The question here is which biaxial strain in the (001) plane gives C (diamond) a minimum direct gap of 5.2 eV, to within 0.1 eV. Calculations with PBEsol, run in ABINIT 10.8.3, are used to answer it. The possible settings for a run are limited to 0, +1.2, +2.4 and +3.6 %, so the answer has to be found among these values.

We begin at +2.4 %, which yields 4.9 eV.

The value is too low so far. To learn how it responds, the next run is at 0 %, giving 5.6 eV.

The last two runs, joined by a straight line, point to roughly +1.4 %. The closest setting that can be used is +1.2 %, and it yields 5.2 eV.

With this the target of 5.2 eV is met within the tolerance, and the search is complete.